At which share of Ge replaced by Si does the density of Ge2Sn3 (Cm) come to 5.168 g/cm³, within 0.040 g/cm³? This is determined here with r2SCAN calculations carried out in VASP. For this question, the available settings are 0, 25, 50, 87.5 and 100 %. Runs at any setting in between cannot be made.

The initial run is made at 100 % and gives 4.772 g/cm³. With the first run at an extreme setting and its value too low, all remaining choices lay on one side. Of these, 87.5 % was taken next. Its result was 4.876 g/cm³.

By a linear estimate from the two most recent runs, the target lies at about 52 %. The calculation at the nearest available setting, 50 %, gives 5.151 g/cm³. With this result the target of 5.168 g/cm³ is met within the tolerance, and the search ends.